This section seeks the pressure at which HfSi3O8 (Fmm2) attains a band gap of 4.929 eV, to within 0.005 eV, using PBE as implemented in CP2K. Calculations are available only at 0, 1.5, 3 and 6 GPa, so the answer can be given only in terms of these settings.

Starting at 3 GPa, the first run returns 4.893 eV.

This value is below the target, and to find out which way to proceed a second run is made at 0 GPa, which gives 4.829 eV.

The last two runs, joined by a straight line, suggest that the target lies at about 4.7 GPa. The next run therefore uses 6 GPa, the nearest setting available, and gives 4.929 eV.

This falls within the tolerance around the target of 4.929 eV, so the search closes after three runs.